To find out which strain along [100] under uniaxial stress gives Cd3Te2Se (I-4m2) a band gap of 1.038 eV, within 0.010 eV, we carry out a series of r2SCAN calculations in VASP 6.6.1. All structures were first relaxed with PBEsol and then used as they were. Calculations are available only at the following settings: -3.6, -2.4, -1.2 and 0 %.

The search opens with a run at −1.2 %, which gives 1.016 eV. The value is below the target, but a single run does not show the direction, so we try −3.6 % next and obtain 0.897 eV. Since that step took us further from the target, we turn round and try 0 %. It yields 1.064 eV. Neither −1.2 % nor 0 % gives a result within the tolerance, although the target of 1.038 eV lies between their results. Since they are neighbouring settings, there is nothing left to try. We report −1.2 % as the closest, with 1.016 eV, and note that a straight line between the two results reaches the target near −0.6 %.